Calculations with PBEsol in Quantum ESPRESSO are used to find the pressure for which IrRu6 (P-3m1) attains a volume per atom of 13.188 Å³, to within 0.010 Å³. The settings considered here are restricted to 0, 1.5, 3 and 6 GPa.

The first run, at 1.5 GPa, yields 13.352 Å³. It is known that pressure lowers the volume per atom. With the current value too high, the calculation was therefore repeated at 3 GPa, which yielded 13.297 Å³. A linear estimate from the last two runs places the target near 6.0 GPa. The closest setting available is 6 GPa, and it yields 13.191 Å³. The target is thus reached within the tolerance, and the search was completed after three runs.